# Matching a wanted volume per atom for AlGaPN (P3m1) by adjusting the pressure

We want the pressure at which AlGaPN (P3m1) has a volume per atom of 15.27 Å³, to within 0.08 Å³. The runs use PET-OMat-S in UPET. The available settings are 0, 1.5, 3 and 6 GPa. There are no runs at any other setting.

We start at 1.5 GPa. That gives 15.74 Å³.

The value so far is too high. Since pressure lowers the volume per atom, the next setting to try is 6 GPa, on the side that this points to. It gives 15.13 Å³.

The target is bracketed by 1.5 GPa and 6 GPa. The run at 3 GPa, between them, gives 15.52 Å³.

Between 3 GPa and 6 GPa there is no further setting, and the target of 15.27 Å³ lies between their results. Neither is close enough. The nearest is 6 GPa with 15.13 Å³, and a straight line through the two results crosses 15.27 Å³ at about 4.9 GPa.

For reference, the runs just described, in the order they were carried out:

| pressure (GPa) | volume per atom (Å³) |
|---|---|
| 1.5 | 15.74 |
| 6 | 15.13 |
| 3 | 15.52 |